Take CrBr3 (single layer). Which biaxial strain in its plane gives it a mean nearest-neighbour distance of 2.527 Å, to within 0.001 Å? We'll find out by running PBE in GPAW. We can't pick any setting we like. We can run at 0, +0.5, +1 and +1.5 %, and only there.

Let's begin at 0 %. We get 2.520 Å.

The last value was too low. We know stretching a crystal usually moves its atoms apart. That tells us the side to search. +1 % is next, and it gives 2.527 Å.

That is within the tolerance. We stop here.